Goal: a band gap of 0.79 eV for MgCd3Se3S (R3m), within 0.01 eV, by choosing the shear strain between [1-100] and [11-20]. Method: optB88-vdW, run in CP2K 2026.2. These calculations use structures that were relaxed with PBEsol. Only the settings 0, +1.8, +3.6 and +5.4 % are open to us.

The search starts at 0 %, which gives 0.87 eV.

The first run used an extreme setting. Its value is too high. Only settings on one side remain. The next run uses +3.6 %. It gives 0.79 eV. This falls within the tolerance. No further runs are needed.